We had 12 films that contain germanium and wanted one with a work function of 4.326 eV, give or take 0.040 eV. Each candidate took its own r2SCAN calculation in the unnamed code, one after the other.

The table below gave the mean nearest-neighbour distance for every candidate, taken from earlier calculations.

| candidate | crystal structure | film | mean nearest-neighbour distance (Å) |
|---|---|---|---|
| Zr2TaGe2(100) | P4/mbm | 10.4 Å | 2.68 |
| ZrPtGe2(100) | Pmn2_1 | 6.1 Å | 2.63 |
| BaAg2Ge2(100) | I4/mmm | 4.6 Å | 2.70 |
| CoIrSiGe(100) | P2_1 | 9.2 Å | 2.31 |
| Rh2SiGe(010) | Pmc2_1 | 19.3 Å | 2.38 |
| Pd2SiGe(010) | Pmc2_1 | 12.5 Å | 2.44 |
| Ti2SiGe(010) | – | 7 Å, Ge at the surface | 2.63 |
| Ti4PtSi2Ge(010) | – | 7 Å, Pt at the surface | 2.55 |
| NiPtGe2(010) | Pmn2_1 | 11.2 Å | 2.42 |
| Hf3CoPd2Ge3(010) | Amm2 | 17.7 Å | 2.56 |
| Ti4Si2GePb(010) | – | 7 Å, Pb at the surface | 2.64 |
| Ti2Si3Ge(100) | C2 | 8.5 Å | 2.53 |

Earlier results for films that contain germanium showed that those with a larger mean nearest-neighbour distance mostly had a smaller work function. We used that to guide the choice.

1. We started with NiPtGe2(010), which gave 4.803 eV.
2. To bring the value down, the next pick had a larger mean nearest-neighbour distance. It was Hf3CoPd2Ge3(010), whose mean nearest-neighbour distance was 2.56 Å, and the result was 3.661 eV.
3. The linear estimate from the last two results gave a mean nearest-neighbour distance of about 2.48 Å for the target. Nearest among the rest was Pd2SiGe(010), at 2.44 Å, with a result of 4.332 eV.

That matched the target of 4.326 eV, and the search ended after three runs.